The target for TiCo6Ge6 (P6/mmm) is an in-plane stress of 4.38 GPa, within 0.90 GPa. The setting to find is the biaxial strain in the (11-20) plane, and PBEsol calculations in GPAW are used for it. Calculations can be done at -2, -1, +1 and +2 % and at no other setting.

We start at -2 % and get -9.29 GPa.

So far the result is too low. We know that more stretching needs more tensile stress. That points to -1 %, which gives -4.45 GPa.

A straight line through the last two runs reaches the target at about +0.8 %. The nearest available setting is +1 %, which gives 4.06 GPa.

This meets the target, and we stop.